## Search over biaxial strain in the (0001) plane for a chosen density of WTeS (P-6m2)

The density of WTeS (P-6m2) depends on the biaxial strain in the (0001) plane. The aim is a value of 9.569 g/cm³, within 0.040 g/cm³. The runs use PBE+D3(BJ) in VASP. Calculations are available only at -2.4, -1.2, 0, +1.2 and +2.4 %.

A first calculation at 0 % yields 9.258 g/cm³.

A result that is too low calls for a change of setting. The change is chosen because stretching a crystal usually lowers its density. −1.2 % is taken next. It yields 9.447 g/cm³.

A linear estimate from the last two runs puts the target near −2.0 %. The closest setting that can be used is −2.4 %. The run there gives 9.637 g/cm³.

−2.4 % and −1.2 % are neighbouring settings. The target of 9.569 g/cm³ lies between their results. Neither result is within the tolerance. The closer one is −2.4 %, with 9.637 g/cm³. A straight line between the two results reaches the target at about −2.0 %.